Finding the biaxial strain in the (100) plane that gives In3Se2S (Cm) a target mean nearest-neighbour distance

Here I determine, with PBE+D3(BJ) calculations in VASP 6.6.1, the biaxial strain in the (100) plane at which In3Se2S (Cm) has a mean nearest-neighbour distance of 2.6055 Å within 0.0006 Å. My calculations cover -1, 0, +1 and +2 % and nothing else.

I start at +1 %, which gives 2.6034 Å.

Because stretching a crystal usually moves its atoms apart and the current value is too low, the next setting to try is +2 %. It gives 2.6058 Å.

It meets the target of 2.6055 Å within the tolerance, so I made no further runs.

By interpolation between the runs, the value would be exactly 2.6055 Å at about +1.88 %.